Here I determine, with PBE+D3(BJ) calculations in GPAW 26.7.0, the strain along [11-20] under uniaxial stress at which TiSn2Se5S (P3m1) has a density of 5.65 g/cm³ within 0.01 g/cm³. Only the settings -1.5, 0, +1.5 and +3 % can be calculated here.

I start at 0 %, which gives 5.60 g/cm³. The value so far is too low. Since stretching a crystal usually lowers its density, I moved to -1.5 %, which gave 5.64 g/cm³. It meets the target of 5.65 g/cm³ within the tolerance, so I made no further runs.